There are 15 crystals of space group I4mm to choose from. The aim is a Young's modulus of 123.06 GPa, within 20.00 GPa. Candidates are calculated one after the other with PBEsol in Quantum ESPRESSO. We already have the volume per atom of each candidate from earlier calculations. The values are as follows.

```json
[
  {"candidate": "Ti2NbCN2", "volume per atom (Å³)": 9.928},
  {"candidate": "HfGeN2O", "volume per atom (Å³)": 15.203},
  {"candidate": "ZrHfN2O", "volume per atom (Å³)": 17.311},
  {"candidate": "WSiGe", "volume per atom (Å³)": 14.105},
  {"candidate": "ScAlGaN3", "volume per atom (Å³)": 9.733},
  {"candidate": "VSiGe", "volume per atom (Å³)": 13.366},
  {"candidate": "YScInN3", "volume per atom (Å³)": 12.748},
  {"candidate": "ZrHf2C2N", "volume per atom (Å³)": 12.115},
  {"candidate": "AlInO2", "volume per atom (Å³)": 14.968},
  {"candidate": "HfTaNbC3", "volume per atom (Å³)": 11.348},
  {"candidate": "HfTiN2O", "volume per atom (Å³)": 15.517},
  {"candidate": "K4Li4Te3S", "volume per atom (Å³)": 27.115},
  {"candidate": "TiTaNbC3", "volume per atom (Å³)": 10.648},
  {"candidate": "K4Li4TeS3", "volume per atom (Å³)": 23.018},
  {"candidate": "BaSrTiO4", "volume per atom (Å³)": 14.276}
]
```

Earlier results for crystals of space group I4mm show a pattern. Those with a larger volume per atom mostly have a lower Young's modulus. This guides our choice among them.

The first crystal tried is YScInN3. The result is 272.86 GPa.

Since the result is too high, the next candidate has a larger volume per atom. It is ZrHfN2O, whose volume per atom is 17.311 Å³. The calculation gives 112.88 GPa.

The value meets the target of 123.06 GPa. The search ends with this crystal.